This search aims to identify, among 11 crystals of space group Cmcm, one whose band gap equals 6.86 eV within 0.20 eV. The band gap of each candidate is computed individually with GLLB-SC in GPAW. Structural relaxation had been performed separately, with r2SCAN, before the values reported here were computed.

The table below gives the known mean atomic mass of every candidate.

```
candidate  mean atomic mass (u)
TlBr                      142.1
TaVO5                      44.6
CsCu2Br3                   83.3
CsCu2Cl3                   61.1
InBr                       97.4
AgBr                       93.9
InI                       120.9
Na2SeO4                    27.0
TlPbI3                    158.5
Al2SiO5                    20.3
InCl                       75.1
```

Earlier results for crystals of space group Cmcm show that those with a higher mean atomic mass mostly have a smaller band gap. This guides the choice of candidates.

The first calculation concerns TlPbI3. Its band gap comes out at 3.66 eV. To bring the result up, a candidate with a lower mean atomic mass is needed. The next calculation is for InBr, with a mean atomic mass of 97.4 u, and gives 1.87 eV. The result for InBr departs from the expected trend and lies further from the target. This indicates that the mean atomic mass alone does not govern the outcome. The search proceeds nonetheless. As the value is too low, a candidate with a lower mean atomic mass is selected, namely Al2SiO5, with 20.3 u. Its result is 9.33 eV. The straight line defined by the two most recent results reaches the target at a mean atomic mass near 45.8 u. Accordingly, TaVO5 is calculated next, its mean atomic mass of 44.6 u being the closest among those left. The result is 2.38 eV. A linear estimate through the last two points indicates a mean atomic mass of about 28.9 u for the target. The remaining candidate nearest to this is Na2SeO4, at 27.0 u, which gives 6.88 eV. This lies within the tolerance, and the crystal is accordingly the one being looked for.